The question was at which biaxial strain in the (0001) plane the density of PdRuSi4 (R-3m) reached 5.646 g/cm³, within 0.004 g/cm³. We answered it with PBE calculations in VASP. We could run the calculations at -1, -0.5, 0, +0.5 and +1 % and at no other settings.

We started at +1 %. The result was 5.615 g/cm³.

So far the result was too low. It is known that stretching a crystal usually lowers its density. That pointed to 0 % as the next setting. The run gave 5.647 g/cm³.

That fell within the tolerance. No further run was needed.

The runs, interpolated, put exactly 5.646 g/cm³ at about +0.031 %.